### A search among crystals that contain chlorine for a specified band gap

Among 13 crystals that contain chlorine, a crystal with a band gap of 6.49 eV, within 0.20 eV, is sought. The candidates are calculated individually with HSE06 in VASP. The geometries were not optimised in these runs but taken from relaxations performed with PBE. The mean atomic mass of each candidate is already known and is listed below.

| candidate | mean atomic mass (u) |
|---|---|
| Cs2Ni2I3Cl3 (Cm) | 87.03 |
| Cu5Br4Cl (I4/mmm) | 67.28 |
| KCl (rock salt) | 37.27 |
| AlAuAsCl (R3m) | 83.58 |
| CsBaBr2Cl (P4/mmm) | 93.10 |
| K2HfCl6 (Fm-3m) | 52.15 |
| NaAgBrCl (R3m) | 61.55 |
| Cs2InAgCl6 (Fm-3m) | 70.12 |
| Mn2BiCl (P-6m2) | 88.58 |
| CsSrCl3 (Cmcm) | 65.38 |
| Cs4TaBiCl12 (P-3m1) | 74.83 |
| K2ReI3Cl3 (Fmm2) | 83.50 |
| Li4I3Cl (Pm-3m) | 55.49 |

For crystals that contain chlorine, previous results indicate that the band gap is mostly smaller where the mean atomic mass is higher. The choice of candidates is guided accordingly.

The first result, for Cs2Ni2I3Cl3, is 2.83 eV.

Being too low, the last result points to a lower mean atomic mass. Li4I3Cl, with 55.49 u, is calculated next and gives 5.36 eV.

Drawing a straight line through the last two points gives a mean atomic mass of approximately 41.40 u. Among the candidates not yet calculated, KCl (37.27 u) is nearest, and it gives 6.41 eV.

This crystal therefore meets the requirement, and the search concludes after three runs.